Using revPBE in SIESTA, we calculated the density of states near the Fermi level of one candidate at a time, looking among 9 crystals of space group P3m1 for a value of 0.77 states/eV per atom within 0.03 states/eV per atom. All crystal structures had been relaxed beforehand with PBE.

The known mean atomic mass of each candidate is given below.

```
candidate  mean atomic mass (u)
CaAl2SiPb                 65.87
Si5C                      25.41
GaBBi4Sb2                145.00
VSnBC                     48.12
VTlSnC                    96.51
Al3GaPN3                  27.96
FeNiPt                   103.21
CoNiRuSi6                 43.02
VGaSnC                    62.85
```

The choice was guided by earlier results for crystals of space group P3m1: among them, a higher mean atomic mass mostly came with a higher density of states near the Fermi level. The first candidate was CoNiRuSi6, whose density of states near the Fermi level came out as 0.37 states/eV per atom. The last value fell short of the target, so VTlSnC, with its higher mean atomic mass of 96.51 u, was calculated next, giving 0.62 states/eV per atom. Since the value was below the target, the search moved to a higher mean atomic mass with FeNiPt, at 103.21 u, which gave 0.87 states/eV per atom. After three runs, the search was stopped. The results gathered and the guiding rule placed the mean atomic mass of the wanted crystal between 96.51 u and 103.21 u, but no remaining candidate had a value there. Of the crystals computed, FeNiPt came closest, with 0.87 states/eV per atom.